## A search of crystals that contain tellurium for a prescribed band gap

Among 11 crystals that contain tellurium, one is sought whose band gap equals 2.16 eV to within 0.09 eV. Candidates are calculated in turn with LDA, using GPAW 26.7.0. The crystal structures had previously been relaxed with HSE06, and these calculations were made on the relaxed structures. As a guide, the table below gives the mean atomic mass, which is known for every candidate:

| candidate | mean atomic mass (u) |
|---|---|
| Ge2Bi2Te5 (Cm) | 133.47 |
| Ga2Cu2Te3S (Pc) | 85.17 |
| Pb3TeSe2 (P2/m) | 151.19 |
| Lu2GeTe (I-42d) | 137.54 |
| MgTe (P4_2/mnm) | 75.95 |
| AgInTe2 (I-42d) | 119.47 |
| Na3VTe4 (P-43m) | 78.79 |
| AlAgTe2 (I-42d) | 97.51 |
| Mg5TeSe4 (I4/m) | 56.50 |
| AlGaTeS2 (Pmm2) | 57.69 |
| TeO2 (P2_12_12_1) | 53.20 |

Within crystals that contain tellurium, earlier calculations show that a smaller band gap mostly accompanies a higher mean atomic mass. Candidates are chosen with this in mind.

For Lu2GeTe, the first candidate, the calculation yields 0.37 eV. Being too low, this result points to a crystal with a lower mean atomic mass. The choice falls on MgTe (75.95 u), which yields 2.20 eV. This crystal therefore meets the requirement, and the search ends.